Reaching a target mean nearest-neighbour distance in Co2CuAg (Cm) by varying the share of Co replaced by Rh

We want the share of Co replaced by Rh at which Co2CuAg (Cm) has a mean nearest-neighbour distance of 2.5642 Å. A deviation of up to 0.0050 Å is acceptable. The calculations use PBEsol in the unnamed code. Only the settings 0, 25, 50, 75 and 100 % are open to us.

The search starts at 75 %, which gives 2.5410 Å.

Too low so far. We cannot yet tell which way to move. The second run, at 25 %, yields 2.4855 Å.

Fitting a straight line to the last two runs gives about 96 %. So the next run is at 100 %. It gives 2.5624 Å.

This falls within the tolerance. No further runs are needed.